### Progress on finding the biaxial strain in the (001) plane that gives SiSn (C2/c) the wanted maximum zone-centre phonon frequency without LO shift

The question for this part of the work was at what biaxial strain in the (001) plane the maximum zone-centre phonon frequency without LO shift of SiSn (C2/c) comes to 382.8 cm⁻¹, within 0.8 cm⁻¹. We answered it with MACE-MPA-0 calculations in MACE. Our runs are restricted to -1, -0.5, 0, +0.5 and +1 %, which means any answer must come from among these points.

A first run at 0 % yielded 386.4 cm⁻¹.

That was higher than wanted, but one run could not show which way to go, so we probed at -1 % as well and found 394.5 cm⁻¹.

A linear estimate from the latest two points places the target at roughly +0.44 %, and the run at the nearest setting, +0.5 %, returned 382.6 cm⁻¹.

That is close enough to the target of 382.8 cm⁻¹, and no further runs were needed.